### Biaxial strain in the (111) plane and the density of BN (zinc blende)

Calculations with PBEsol in Quantum ESPRESSO show at which biaxial strain in the (111) plane the density of BN (zinc blende) comes to 3.422 g/cm³, within 0.010 g/cm³. The available settings are -1.5, 0, +1.5 and +3 %. No others can be used.

First, a run at 0 %. It gives 3.511 g/cm³. The value so far is too high. It is known that stretching a crystal usually lowers its density. The next run therefore used +1.5 % and gave 3.417 g/cm³. The value falls within the tolerance. The search took two runs in all.